Aim: find the biaxial strain in the (001) plane at which Si2SnO6 (C2) has a density of 3.276 g/cm³, within 0.010 g/cm³. Method: rigid-ion Morse, run in LAMMPS. The available settings are -1.6, -0.8, 0, +0.8 and +1.6 %, and no others.

The search begins at 0 %, which gives 3.371 g/cm³. The value so far is too high. Since stretching a crystal usually lowers its density, the next setting is +0.8 %, on the side this points to. It gives 3.323 g/cm³. On a linear estimate the target lies at about +1.58 %. The nearest setting that can be used is +1.6 %. It gives 3.276 g/cm³. The run at +1.6 % gives 3.276 g/cm³, which meets the target of 3.276 g/cm³.